## Searching crystals of space group R3m that contain selenium for a target minimum direct gap

We calculate the minimum direct gap of 8 crystals of space group R3m that contain selenium one by one with r2SCAN in VASP 6.6.1 until one reaches 1.90 eV within 0.06 eV.

The table below lists the known mean atomic mass of every candidate.

```
candidate   mean atomic mass (u)
Cd2SeS                     83.96
Mg2Zn3Se4S                 59.27
AlCdSbSe                   85.03
Zn4PbTe4Se                105.81
Pb2TeSe                   155.24
Mg4CdSe5                   60.45
Mg4CdSe2S3                 46.38
CdHgSeS                   106.01
```

Earlier results for crystals of space group R3m that contain selenium show that those with a higher mean atomic mass mostly have a smaller minimum direct gap. This guides the choice of candidates. For the first candidate, Mg2Zn3Se4S, the calculation yields 2.27 eV. Since the result is too high, the next candidate has a higher mean atomic mass. We choose Cd2SeS (83.96 u) and obtain 1.13 eV. A linear estimate from the last two results places the target near a mean atomic mass of 67.28 u. The nearest remaining candidate is Mg4CdSe5 (60.45 u), which yields 2.26 eV. After three runs, the search ends without a match. The results so far and the rule that guides the search place the wanted crystal at a mean atomic mass between 60.45 u and 83.96 u, yet none of the untried candidates falls in this range. The closest result is that of Mg4CdSe5, at 2.26 eV.